This search looks for a crystal with a density of 5.8 g/cm³, within 0.2 g/cm³, among 9 crystals that contain palladium. The density is calculated with SCAN in GPAW 26.7.0, one candidate at a time.

The table below gives the known mean atomic mass of each candidate.

```
candidate      structure  mean atomic mass (u)
MgPd           CsCl type                 65.36
CsKPdF6            F-43m                 43.60
Li2PdSb            F-43m                 60.52
AlInPd      half-Heusler                 82.74
Li2GaPd            F-43m                 47.51
BePd           CsCl type                 57.72
Pd2PtIrGe4            Pm                111.33
NiPd2PtGe4            Pm                 94.64
CaPd           CsCl type                 73.25
```

Earlier results cover crystals that contain palladium. They show that a higher mean atomic mass mostly comes with a higher density. The workflow uses this to pick candidates.

Candidate one is CsKPdF6. It yields 4.2 g/cm³. The value falls short of the target. A crystal with a higher mean atomic mass is chosen next: BePd, at 57.72 u. It gives 8.7 g/cm³. Fitting a straight line to the last two results gives a mean atomic mass of about 48.62 u. Of the candidates left, Li2GaPd is closest, with 47.51 u. It yields 5.8 g/cm³. The sought crystal has been found. No further candidates are checked.